Search over 15 crystals that contain gallium. Target elastic constant C33: 119.40 GPa within 7.00 GPa. Each candidate is a separate PBEsol calculation in the unnamed plane-wave code. For each candidate, the volume per atom is already known from earlier calculations. The values are:

```json
[
  {"candidate": "Sc3Al3Ga2Ir", "structure": "P-62m", "volume per atom (Å³)": 17.27},
  {"candidate": "Ga4GeSb2Te", "structure": "I-42m", "volume per atom (Å³)": 27.41},
  {"candidate": "Ga2InBi2P", "structure": "P3m1", "volume per atom (Å³)": 29.47},
  {"candidate": "GaInBiAs", "structure": "R3m", "volume per atom (Å³)": 30.10},
  {"candidate": "Ga2In5Sb7", "structure": "R3m", "volume per atom (Å³)": 32.90},
  {"candidate": "AlGaAg2S4", "structure": "P3m1", "volume per atom (Å³)": 18.11},
  {"candidate": "YGaO3", "structure": "P6_3cm", "volume per atom (Å³)": 12.20},
  {"candidate": "GaHgSbTe", "structure": "R3m", "volume per atom (Å³)": 31.32},
  {"candidate": "AlGa5As5P", "structure": "P3m1", "volume per atom (Å³)": 22.24},
  {"candidate": "AlGa3P2N2", "structure": "P3m1", "volume per atom (Å³)": 15.47},
  {"candidate": "GaInP2", "structure": "P3m1", "volume per atom (Å³)": 22.69},
  {"candidate": "AlGa2In3As6", "structure": "P3m1", "volume per atom (Å³)": 25.42},
  {"candidate": "Ga2InSb3", "structure": "I-4m2", "volume per atom (Å³)": 30.52},
  {"candidate": "Ga2O3", "structure": "R-3", "volume per atom (Å³)": 10.17},
  {"candidate": "ThGaSi", "structure": "I-4m2", "volume per atom (Å³)": 20.79}
]
```

Earlier results for crystals that contain gallium show a trend. Those with a larger volume per atom mostly have a lower elastic constant C33. This guides the choice of the next candidate. GaInP2 is calculated first. It gives 159.04 GPa. The result is above the target. Ga4GeSb2Te has a larger volume per atom (27.41 Å³) and is tried next. It gives 80.44 GPa. By a straight line through the last two points, the target lies at a volume per atom of about 25.07 Å³. The next pick is AlGa2In3As6 (25.42 Å³), which gives 128.07 GPa. Search ended without a match. From the results so far and the search rule, the wanted crystal should have a volume per atom between 25.42 Å³ and 27.41 Å³. No untried candidate has a volume per atom in that range. Closest result: AlGa2In3As6, at 128.07 GPa.